# The strain normal to the plane of TaWMoN3 (R3) as the biaxial strain in the (0001) plane is varied

In this exercise we ask at which biaxial strain in the (0001) plane the strain normal to the plane of TaWMoN3 (R3) reaches 0.88 %, within 0.09 %. We answer the question with PBE calculations in VASP. Only -1.5, -0.75, +0.75 and +1.5 % are available as settings for the runs, and any answer must be chosen from among them.

As a starting point we take +0.75 %, and the result is -0.44 %. Our current result is too low, and we know that a crystal that is stretched in a plane usually gets thinner across it. This tells us which side of the range to search, and the next run, with -1.5 %, gives 0.89 %. This lies within the tolerance of the target, so the search ends here. An interpolation between the runs places the exact value of 0.88 % at about -1.483 %.